Question: at which biaxial strain in the (11-20) plane does the volume per atom of Y2Sc2InN5 (R3m) reach 11.96 Å³, within 0.04 Å³? Calculations with AM05 in SIESTA answer it. Runs are available only at -4.5, -3, -1.5 and 0 %.

The first run is at 0 %. It gives 12.78 Å³. So far the value is too high. The search moves to -1.5 % because stretching a crystal usually gives it more volume. Result: 12.50 Å³. A linear estimate from the last two runs puts the target at about -4.4 %. The next run is at -4.5 %, the nearest setting. Result: 11.99 Å³. This meets the target of 11.96 Å³. No further runs.